## Screening crystals of three elements for a given formation energy

Which of 12 crystals of three elements has a formation energy of -1.00 eV/atom, within 0.10 eV/atom? We calculate the formation energy one candidate at a time with LDA in VASP. The following table gives the known mean atomic mass for all candidates.

```
candidate  structure  mean atomic mass (u)
Cd2SbBr         P3m1                   107
AlGa3O6           R3                    33
MnCrGa2      Heusler                    62
ScInO3           R3c                    42
AlGaO3           R32                    29
ReW2O9         P-3m1                    58
ZrTi4N5         R-3m                    35
Hg7Te5S2          Cm                   150
MnNi6O8        Fm-3m                    36
Fe4Si3C           R3                    40
ZrSiGe2         Amm2                    66
Cs2FeS2         Ibam                    77
```

Earlier results for crystals of three elements show that those with a higher mean atomic mass mostly have a higher formation energy. This guides the choice of candidates.

1. We begin with ZrSiGe2, which gives -0.14 eV/atom.
2. Too high. The next choice is Fe4Si3C, whose mean atomic mass of 40 u is lower, and its result is -0.33 eV/atom.
3. The result exceeds the target. We move to a lower mean atomic mass and take AlGaO3 (29 u), which yields -2.86 eV/atom.
4. The straight line through the last two results reaches the target at a mean atomic mass of about 37 u. Next is MnNi6O8, whose mean atomic mass of 36 u is nearest, and the result is -1.04 eV/atom.

This crystal falls within the tolerance and is therefore the match. The search took four runs.